A worked search: volume per atom across crystals of space group R3m

This example shows how to search 10 crystals of space group R3m for a volume per atom of 27.570 Å³, to within 0.700 Å³, by calculating the volume per atom of one candidate at a time with optB86b-vdW in VASP.

We can make use of the mean atomic mass, which is known for every candidate and given in this table.

| candidate | mean atomic mass (u) |
|---|---|
| InSe | 97 |
| AlGaIn2As3P | 73 |
| BN | 12 |
| InS | 73 |
| InTe | 121 |
| MoTeS | 85 |
| KNbO3 | 36 |
| ZnSnSe2 | 86 |
| Ga2In2As3P | 78 |
| GeSnP2 | 63 |

Among crystals of space group R3m, a higher mean atomic mass has mostly gone with a larger volume per atom in earlier results, and this helps us decide what to try next.

We begin with MoTeS, which gives a volume per atom of 21.016 Å³. Too low. Following the rule of thumb, we move to a higher mean atomic mass and try InTe (121 u), which gives 35.897 Å³. A linear estimate from the last two results suggests a mean atomic mass of about 101 u. Among those left, InSe is nearest at 97 u. Its result is 29.695 Å³. Fitting a straight line to the last two results, we expect the target near a mean atomic mass of 89 u. We try ZnSnSe2, the nearest remaining candidate at 86 u, and get 27.495 Å³. That is close enough to the target of 27.570 Å³, so the search ends with this crystal.